Using SevenNet-0+D3(BJ) in SevenNet, we look for a crystal with a volume per atom of 35.75 Å³, within 1.00 Å³, among 12 crystals that contain caesium. The candidates are calculated one by one. Each candidate comes with a known mean atomic mass, shown in this table.

| candidate | structure | mean atomic mass (u) |
|---|---|---|
| Cs2AgBiBr6 | P4/mmm | 106 |
| CsNbF6 | R-3 | 42 |
| Cs2TiBr2Cl4 | Imm2 | 68 |
| Cs2GePbCl6 | Fm-3m | 76 |
| CsCdCO3F | P-6m2 | 46 |
| Cs2AlInBrCl5 | I4mm | 66 |
| CsSrI3 | cubic perovskite | 120 |
| CsKMgSe2 | P-4m2 | 71 |
| CsI | rock salt | 130 |
| CsGeI3 | cubic perovskite | 117 |
| CsLiMn3O6 | C2 | 36 |
| Cs3Na3Br2O2 | Fmmm | 66 |

Among crystals that contain caesium, earlier results show the volume per atom mostly rising with the mean atomic mass: a higher mean atomic mass usually means a larger volume per atom. This guides the search.

For Cs2AlInBrCl5, our first candidate, the calculation gives 31.53 Å³. Too low. Next is Cs2GePbCl6, whose mean atomic mass is higher, at 76 u. Its result is 32.86 Å³. Fitting a straight line through the last two results, the target lies near a mean atomic mass of 98 u. So we try Cs2AgBiBr6, with a mean atomic mass of 106 u, and obtain 36.32 Å³. That meets the target of 35.75 Å³ within the tolerance, so this is the crystal we wanted.